Which of 8 crystals that contain gold has a Fermi velocity of 2.38 ×10⁵ m/s, within 0.40 ×10⁵ m/s? I calculate the Fermi velocity with r2SCAN+D3(BJ) in the unnamed code, one candidate at a time.

For each candidate, the mean nearest-neighbour distance is known from earlier work, and I collect the values in the following table.

```
candidate	structure	mean nearest-neighbour distance (Å)
InAuO2	P4/mmm	2.21
Cu2AgAu	I4/mmm	2.66
AlAuO2	P4/mmm	2.00
GaAuO2	P4/mmm	2.06
AuPd3	I4/mmm	2.78
AuPt3	I4/mmm	2.80
Ag3Au	I4/mmm	2.88
LiInAuSn	F-43m	2.96
```

Earlier results for crystals that contain gold show that those with a larger mean nearest-neighbour distance mostly have a higher Fermi velocity. I use this to choose the next candidate. I begin the search with AuPt3 and obtain 3.30 ×10⁵ m/s. I need a lower value, so I go to a crystal with a smaller mean nearest-neighbour distance. For AuPd3, with 2.78 Å, I get 2.48 ×10⁵ m/s. This is the crystal I was looking for, so the search ends after two runs.